# Control of the maximum zone-centre phonon frequency without LO shift of ZrTiSe2S2 (P3m1) by biaxial strain in the (0001) plane

Calculations with PBE+D3(BJ) in GPAW were used to find the biaxial strain in the (0001) plane at which ZrTiSe2S2 (P3m1) has a maximum zone-centre phonon frequency without LO shift of 342.25 cm⁻¹, within 2.00 cm⁻¹. The calculations are limited to -4.5, -3, -1.5 and 0 %.

We started at -1.5 % and obtained 354.31 cm⁻¹. The result exceeded the target. A second run at -3 % was needed to see which way to move, and it gave 365.82 cm⁻¹. Drawing a straight line through the last two results gives about +0.1 % for the target. The closest setting available, 0 %, gave 343.49 cm⁻¹. This meets the tolerance. In total, the search required three runs.